### Search among crystals that contain indium for a given formation energy

Which of 12 crystals that contain indium has a formation energy within 0.07 eV/atom of -1.87 eV/atom? Candidates are calculated one by one with MACE-MPA-0+D3(BJ) in MACE 0.3.16.

For each candidate, the mean nearest-neighbour distance from earlier calculations is given below.

| candidate | structure | mean nearest-neighbour distance (Å) |
|---|---|---|
| GaInO3 | R-3c | 2.0086 |
| AlIn3B2As4P2 | C2 | 2.3180 |
| In4BiSbP2 | Pmm2 | 2.6653 |
| GaInN2 | R-3m | 2.1924 |
| InGeTe3 | R-3 | 2.6468 |
| Sc2AlIn2N5 | C2/m | 2.1725 |
| Al2GaInCu4O8 | P2/m | 1.8936 |
| AlGa2InO6 | R3 | 1.9356 |
| Y2GaInSe6 | P-6m2 | 2.6508 |
| Ga2In2Sb3As | Pmm2 | 2.6260 |
| Y2Sc2InN5 | I4mm | 2.2791 |
| InCuSe2 | P-4m2 | 2.4628 |

In earlier results for crystals that contain indium, the mean nearest-neighbour distance and the formation energy mostly rise together: a larger mean nearest-neighbour distance comes with a higher formation energy. This is used to select candidates. Starting with Y2GaInSe6, the result is -1.12 eV/atom. Above target. Next is InCuSe2, chosen for its smaller mean nearest-neighbour distance (2.4628 Å), with the result -0.41 eV/atom. The rule of thumb fails for InCuSe2, whose result lies further from the target. The mean nearest-neighbour distance is thus not decisive on its own, and further candidates are calculated. Since the value is above the target, a crystal with a smaller mean nearest-neighbour distance is chosen next. This is AlGa2InO6 (1.9356 Å), which gives -2.27 eV/atom. Fitting a straight line to the last two points gives a target mean nearest-neighbour distance near 2.0490 Å. GaInO3, with 2.0086 Å, is the nearest candidate left and gives -1.85 eV/atom. This is within the tolerance. The search ends after four runs with this crystal.